# Targeting a prescribed mean nearest-neighbour distance of Si2N2O (Cmc2_1) via the biaxial strain in the (001) plane

Calculations with PBEsol (VASP) are used to find the biaxial strain in the (001) plane that brings the mean nearest-neighbour distance of Si2N2O (Cmc2_1) to 1.664 Å, within 0.001 Å. Calculations are available only at the following settings: -3, -2, -1 and 0 %.

The first run, at 0 %, gives 1.671 Å. The result so far is too high. Given that stretching a crystal usually moves its atoms apart, -1 % is chosen next and yields 1.667 Å. Taking the last two results as linear gives about -1.8 % for the target. The nearest available setting is -2 %, with 1.664 Å. As this is within tolerance of the target value, no further runs are needed.